### Selecting a crystal with a set substitution energy from nitrogen-doped crystals

Among 15 nitrogen-doped crystals, the workflow seeks one with a substitution energy within 0.300 eV of 4.378 eV, calculating the substitution energy with PBEsol in the unnamed code for one candidate at a time.

The following changes in volume per atom come from earlier calculations on the candidates.

| candidate | crystal structure | defect | change in volume (%) |
|---|---|---|---|
| Mg2ZnCdO4 | P4/mmm | N-doped, cell of 32 atoms | −0.35 |
| Li2MnO3 | C2/m | N-doped, cell of 36 atoms | 0.36 |
| NbWSi2C4 | P3m1 | N-doped, cell of 32 atoms | −0.58 |
| Si2Ge2SnC | Cm | N-doped, cell of 36 atoms | −0.18 |
| HfO2 | Pbca | N-doped, cell of 48 atoms | 0.29 |
| Hf8C5 | R-3m | N-doped, cell of 26 atoms | −0.78 |
| MgTa2O6 | Pmn2_1 | N-doped, cell of 36 atoms | 0.64 |
| MnHO2 | P2_1/c | N-doped, cell of 32 atoms | −2.37 |
| SiGe | P-6m2 | N-doped, +0.8% biaxial strain in the (0001) plane, cell of 36 atoms | −0.54 |
| Ta4NbC4 | I4/m | N-doped, cell of 36 atoms | −0.33 |
| SrCu2O3 | Cmmm | N-doped, cell of 36 atoms | 0.18 |
| VTlO3 | Pbcm | N-doped, cell of 40 atoms | −0.40 |
| Ni3O8 | R-3 | N-doped, cell of 33 atoms | −0.67 |
| Ca2PtO4 | Pbam | N-doped, cell of 28 atoms | 0.11 |
| HfWGeC | R3m | N-doped, cell of 28 atoms | −0.22 |

The choice is guided by earlier results for nitrogen-doped crystals: a larger change in volume per atom there mostly comes with a higher substitution energy.

1. The first candidate is N-doped Hf8C5, with a substitution energy of −2.158 eV.
2. Next, with a larger change in volume per atom: N-doped Li2MnO3 (0.36 %), giving 4.192 eV.

This is the crystal being looked for. The search ends after two runs.